The volume per atom of ScTaGe2O6 (Fm-3m) as a function of pressure: locating a target value

We look for the pressure that brings the volume per atom of ScTaGe2O6 (Fm-3m) to 13.02 Å³, allowing a tolerance of 0.02 Å³. The calculations use MACE-MPA-0 in MACE. Calculations are available only at 0, 1.5, 3 and 4.5 GPa, so the answer has to be one of these settings.

The search opens with a run at 0 GPa, which gives 13.26 Å³. 3 GPa is the next choice: the value is too high, and pressure lowers the volume per atom. It yields 13.02 Å³. Since this is within the tolerance of the target value, the search is complete after two runs.